### A target maximum zone-centre phonon frequency without LO shift among crystals that contain zinc

Our target is a maximum zone-centre phonon frequency without LO shift of 219.69 cm⁻¹, within 10.00 cm⁻¹, among 11 crystals that contain zinc. The maximum zone-centre phonon frequency without LO shift is calculated one crystal at a time with PET-OMAD-S in UPET.

For each candidate we already know the mean atomic mass, shown in the table below.

```
candidate,mean atomic mass (u)
Zn4GaHgOs2 (R-3m),114
Zn6As3P (R-3m),65
KZn4As3 (P4/mmm),66
Zn3CdHgS5 (R3m),67
ZnCuH2 (P4/mmm),33
MgZn2Se3 (I-4m2),65
ZnIn2Se4 (I-4),87
Zn4BeS5 (I-4m2),43
HgZnTe2 (R3m),130
Li6ZnCu (P-6m2),21
Mg2ZnCd4Se7 (R3m),80
```

For crystals that contain zinc, earlier results suggest a simple rule: a higher mean atomic mass mostly means a lower maximum zone-centre phonon frequency without LO shift. We follow it here.

1. We begin with Mg2ZnCd4Se7, which gives 305.71 cm⁻¹.
2. Since the result is above the target, we pick ZnIn2Se4, with a higher mean atomic mass of 87 u. Result: 213.31 cm⁻¹.

That matches 219.69 cm⁻¹ within the tolerance, so this crystal is our answer.